The task: find one of 12 crystals of the CsCl type whose Young's modulus is 268 GPa, within 10 GPa. We calculate candidates one by one with r2SCAN in GPAW. We already know the volume per atom of every candidate from earlier calculations. Here they are.

```
candidate,volume per atom (Å³)
KNa,54.867
BeNi,8.735
CsBr,40.497
GaIr,13.903
BaHg,36.562
AlNi,11.773
InPd,17.457
HfRu,16.926
LiMg,20.314
LaTe,30.632
LiZn,14.255
HfZn,17.694
```

Earlier results for crystals of the CsCl type show that those with a larger volume per atom mostly have a lower Young's modulus. We use this to guide the choice.

1. The first candidate is HfZn. Its Young's modulus comes out as 141 GPa.
2. The value falls short. We choose BeNi, whose volume per atom of 8.735 Å³ is smaller. The calculation yields 265 GPa.

That matches the target of 268 GPa, and we stop here after two runs.